Search over shear strain between [11-20] and [1-100] for a target mean nearest-neighbour distance of Li (hcp)

The aim was to find the shear strain between [11-20] and [1-100] at which the mean nearest-neighbour distance of Li (hcp) reached 3.0488 Å, within 0.0030 Å. Each run was a PBE calculation in VASP. Runs were possible only at 0, +1.8, +3.6 and +5.4 %.

A first run was made at +3.6 %, giving 3.0071 Å. The value fell short of the target, and one run alone gave no direction. A run at 0 % followed and gave 3.0497 Å. That value was close enough to 3.0488 Å, and the search stopped there, having taken two runs.